A target longitudinal speed of sound among crystals with the cubic perovskite structure

The target is a longitudinal speed of sound of 2.9 km/s, with a tolerance of 0.1 km/s, among 11 crystals with the cubic perovskite structure. Each candidate is calculated in turn with PBE in VASP 6.6.1.

Listed below is the volume per atom of the candidates, as found in earlier calculations.

```
candidate  volume per atom (Å³)
MoPbO3                     13.0
SnPbO3                     14.1
RbSnBr3                    40.4
SrTaO3                     13.4
BaTaO3                     14.1
CaTaO3                     13.0
RbMnF3                     15.9
TaHgO3                     13.2
CsMnF3                     16.9
KZnF3                      14.1
RbHgF3                     19.8
```

The choice of candidates follows a pattern seen in earlier results for crystals with the cubic perovskite structure: a larger volume per atom mostly comes with a lower longitudinal speed of sound.

A first calculation for MoPbO3 yields a longitudinal speed of sound of 5.3 km/s. Too high. The search turns to RbSnBr3, whose volume per atom of 40.4 Å³ is larger, and finds 2.9 km/s. This is the crystal that was looked for, so the search ends here.